### Crystals of four elements: selection by maximum zone-centre phonon frequency without LO shift

A search was made among 8 crystals of four elements for a maximum zone-centre phonon frequency without LO shift of 320 cm⁻¹, within 10 cm⁻¹, with each candidate calculated in turn using PET-OMat-S in UPET. The table below gives the mean nearest-neighbour distance of every candidate, as known from previous calculations.

```
candidate,structure,mean nearest-neighbour distance (Å)
La2MnSnO6,C2/m,2.1470
AlFeNiPt,F-43m,2.5815
TiTa2AlCo8,P3m1,2.4578
Mn3Pd3AsP2,P-62m,2.4561
Al2CoNi2Pt,P4mm,2.4875
Y3Sc2AlN6,P3m1,2.3051
HfNbSiC,P4/mmm,2.4473
NaTiNCl,R3m,2.3469
```

In earlier results for crystals of four elements, crystals whose mean nearest-neighbour distance was larger mostly had a lower maximum zone-centre phonon frequency without LO shift. Candidates were chosen with this in mind.

1. The first calculation, for TiTa2AlCo8, yielded 373 cm⁻¹.
2. The value lay above the target, so the search moved to a larger mean nearest-neighbour distance. For Al2CoNi2Pt, with 2.4875 Å, the calculation gave 325 cm⁻¹.

With this result the search was complete, as the crystal met the target.